**A target minimum direct gap among films that contain silicon**

The workflow calculates the minimum direct gap of 9 films that contain silicon, one at a time. It stops when a result lies within 0.090 eV of 3.752 eV. The calculations use PBE in VASP.

The table below gives the known mean nearest-neighbour distance of each candidate. The values are taken from earlier calculations.

| candidate | crystal structure | film | mean nearest-neighbour distance (Å) |
|---|---|---|---|
| ZrSiN2O(010) | Cc | 8.6 Å | 1.72 |
| Si5SnC2(010) | Cm | 3.6 Å | 1.95 |
| Si5Se2O8(0001) | – | 9 Å, Se at the surface | 1.69 |
| Si2GeN4(100) | P2_1/m | 13.5 Å | 1.74 |
| ZnAg2SiSe4(100) | I-4 | 6.0 Å | 2.36 |
| HfSiO4(10-10) | P6_3mc | 5.1 Å | 1.70 |
| SnSiO4(110) | I4_1/amd | 4.6 Å | 1.75 |
| MgSiAs2(010) | Pna2_1 | 12.6 Å | 2.41 |
| SiO2(110) | I-4 | 18.8 Å | 1.61 |

For films that contain silicon, earlier results show a trend. Where the mean nearest-neighbour distance is larger, the minimum direct gap is mostly smaller. The choice of candidates follows this trend.

The search begins with MgSiAs2(010), which gives a minimum direct gap of 1.481 eV. This result is too low. The next candidate therefore has a smaller mean nearest-neighbour distance. It is SnSiO4(110), with a mean nearest-neighbour distance of 1.75 Å. Its result is 1.732 eV. The target is higher than this result. The next choice is SiO2(110), whose mean nearest-neighbour distance is smaller, at 1.61 Å. It gives 3.795 eV. Its result matches the target of 3.752 eV within the tolerance. This crystal is the one sought.